At which biaxial strain in the (10-10) plane does the in-plane stress of NaNbS2 (P6_3/mmc) reach -2.3 GPa, within 0.5 GPa? We answer this with PBE calculations in VASP. The calculations can be set up for the following settings and no others: -3, -1.5, +1.5 and +3 %.

The search begins at +1.5 %, with a result of 2.3 GPa.

So far the result is too high. We know that more stretching needs more tensile stress. This points to -3 % as the next setting, which gives -5.5 GPa.

From the last two runs, a linear estimate gives roughly -1.2 %. The nearest setting is -1.5 %, with a result of -2.6 GPa.

The deviation from the target of -2.3 GPa is within the tolerance, so no further runs are needed.